**Screening of crystals that contain tungsten for density of states near the Fermi level**

Among 10 crystals that contain tungsten, a crystal with a density of states near the Fermi level of 0.566 states/eV per atom within 0.040 states/eV per atom is sought. The density of states near the Fermi level is obtained for one candidate after another from revPBE calculations in Quantum ESPRESSO 7.5.

The mean atomic masses of the candidates are known beforehand and are tabulated below.

| candidate | structure | mean atomic mass (u) |
|---|---|---|
| WMo2 | I4/mmm | 125.25 |
| WN | WC type | 98.92 |
| WC | WC type | 97.93 |
| WGe2 | I4/mmm | 109.70 |
| WSi2 | I4/mmm | 80.00 |
| WSi | CsCl type | 105.96 |
| NbWC | P4/nmm | 96.25 |
| Nb3AlPtW3 | R3 | 131.54 |
| NbWCN | P3m1 | 75.69 |
| WP | WC type | 107.41 |

For crystals that contain tungsten, earlier results indicate that the density of states near the Fermi level is mostly higher where the mean atomic mass is higher. This trend is used to select the next candidate.

A first calculation, for NbWCN, gives 0.260 states/eV per atom. With the result too low, a candidate with a higher mean atomic mass is selected, namely NbWC at 96.25 u. It yields 0.510 states/eV per atom. The linear estimate based on the last two results corresponds to a mean atomic mass of approximately 100.86 u. The next candidate is therefore WN, with 98.92 u, which gives 0.528 states/eV per atom. This is the crystal that was sought, and the search ends.